We calculate the elastic constant C12 of 11 crystals that contain sulfur one by one with PBE+D3(BJ) in VASP until one reaches 27.4 GPa within 0.9 GPa.

The table below collects the volume per atom of every candidate from earlier calculations.

| candidate | structure | volume per atom (Å³) |
|---|---|---|
| GaIn3S4 | P3m1 | 25.075 |
| WSeS | R3m | 18.507 |
| ZrS2 | CdI2 type | 21.787 |
| Al2SeS | R3m | 22.905 |
| WTeS | P6_3mc | 20.405 |
| ZnHgS2 | P3m1 | 22.511 |
| Ga2SeS | P3m1 | 22.868 |
| CrMoS4 | P-6m2 | 16.431 |
| InS | R3m | 26.179 |
| Sn3SeS5 | P3m1 | 23.007 |
| HfTeS | P6_3mc | 25.106 |

Among crystals that contain sulfur, a larger volume per atom mostly goes with a lower elastic constant C12, according to earlier results. The search uses this to pick the next candidate.

The search starts at WTeS, whose elastic constant C12 is 33.5 GPa. We continue with ZrS2, whose volume per atom is larger at 21.787 Å³, because the last result is too high. This yields 26.8 GPa. The calculation for ZrS2 gives 26.8 GPa, which meets the target. The search takes two runs.